Task: tune the pressure until V2SeO2 (I4_1md) has a lattice parameter a of 5.58 Å, within 0.01 Å. All runs are PBEsol in VASP 6.6.1. The available settings are limited to 0, 1.5, 3 and 4.5 GPa, and the answer must be sought among these.

The first run, at 0 GPa, gives 5.65 Å. With the value too high and knowing that pressure usually shortens the lattice parameters, we step over to 1.5 GPa. That run gives 5.58 Å. This falls within the tolerance of the target, and the search ends after two runs.